Locating a target formation energy among crystals that contain barium

One candidate at a time, the formation energy of 11 crystals that contain barium is calculated with SevenNet-0 in SevenNet until one lies within 0.090 eV/atom of −1.651 eV/atom.

For each candidate, the volume per atom is already known from earlier calculations:

```
candidate,volume per atom (Å³)
BaSrTiRuO6 (P4/mmm),12.82
BaNaNb2O6 (P4/mmm),13.62
BaZrS3 (Pnma),25.53
Ba2TiRuO6 (Fm-3m),13.24
Ba3LiN (P6_3/mmc),41.26
BaSr2Sn3O9 (P4/mmm),14.17
BaSrHf2O6 (Cmmm),14.47
Ba2TeO (P3m1),41.49
BaSrZr2S6 (P-6m2),25.48
BaNbMnAs2 (I-4m2),22.90
Ba3Ti2SnO9 (P-3m1),13.63
```

The choice draws on earlier results for crystals that contain barium: those with a larger volume per atom mostly show a higher formation energy.

First in line is Ba3LiN, whose formation energy is −0.315 eV/atom.

Since the result is above the target, the next candidate has a smaller volume per atom. The choice is BaSrZr2S6 (25.48 Å³), which gives −1.695 eV/atom.

Its value matches the target of −1.651 eV/atom within the tolerance, so the search ends here.